## Finding the biaxial strain in the (001) plane that gives PbZrO3 (P4mm) a target volume per atom

This search asks at which biaxial strain in the (001) plane the volume per atom of PbZrO3 (P4mm) reaches 14.578 Å³, within 0.030 Å³. PBEsol calculations in VASP answer it. For this question, the data set offers runs at -2, -1, 0, +1 and +2 % and nowhere else.

At 0 %, the first calculation yields 14.423 Å³. So far the result is too low. Because stretching a crystal usually gives it more volume, the next run uses +2 % and obtains 14.745 Å³. Drawing a straight line through the last two results, we expect the target at about +1.0 %. The run at +1 %, the nearest option, yields 14.573 Å³. This lies within the tolerance, so the search stops.